# BaCrSb2 (I4/mmm): change in volume per atom controlled by pressure

For BaCrSb2 (I4/mmm), the pressure is sought at which the change in volume per atom comes to -7.79 % (within 0.40 %). The runs use PBEsol in VASP. Only the settings 1.5, 3, 4.5 and 6 GPa are available for runs.

The search starts at 6 GPa, which gives -10.10 %. Since the first run sat at one end of the range and came out too low, only the settings on the opposite side are left. 4.5 GPa is next and gives -8.05 %. That is within the tolerance. The search stops here, after two runs.